### HgCdTe2 (P-6m2): adjusting the pressure to set the volume per atom

Runs with PBE in GPAW were used to locate the pressure at which the volume per atom of HgCdTe2 (P-6m2) equals 35.07 Å³ to within 0.10 Å³. The set of possible settings is fixed: 0, 0.5, 1 and 2 GPa.

The first run is at 1 GPa and gives 34.50 Å³. So far the value is too low. The next setting follows from the fact that pressure lowers the volume per atom, which points to 0.5 GPa. Its result is 35.12 Å³. The value is acceptably close to 35.07 Å³, so no further runs are needed.